To find which of 15 crystals that contain antimony reaches an effective hole mass of 0.382 mₑ within 0.070 mₑ, the candidates are calculated one after another with VASP at the PBE+D3(BJ) level.

The band gap of each candidate is known from earlier calculations and is listed in the following table.

```
candidate       structure  band gap (eV)
Sc4SbAs3Te4Se8        R3m          0.318
Sb8Se5S7               Pm          0.879
Sb2TeSeS               Pm          0.323
In2SbI             P6_3mc          0.475
Bi2Sb2TeSe2S3          Cm          0.454
YSb3Te6               R3m          0.313
NaNbSb2O6            P4mm          0.625
LiNbSb2O6            P4mm          0.572
Nb2SbAsO8              Pm          2.391
Al2SbAs             P-4m2          0.707
Sb4S3O3                C2          1.480
CdSbS3               C2/m          0.747
SbI3Cl7F               P1          1.178
Bi4Sb4Te6SeS5          Pm          0.365
Sb2Se2S              Pnma          0.888
```

Among crystals that contain antimony, earlier results indicate that a larger band gap mostly goes together with a larger effective hole mass, which served as a guide in selecting the next candidate.

LiNbSb2O6 is taken as the first candidate and yields 1.044 mₑ. Too high a result leads next to YSb3Te6, whose band gap of 0.313 eV is smaller, and the calculation gives 0.159 mₑ. A straight line through the last two points indicates a band gap of about 0.378 eV, and Bi4Sb4Te6SeS5, whose band gap of 0.365 eV is the nearest among the rest, returns 0.226 mₑ. Since the target is undershot, the next candidate is In2SbI, whose band gap is larger at 0.475 eV, and it returns 0.354 mₑ. This crystal is therefore the one that was sought, and the search ended there.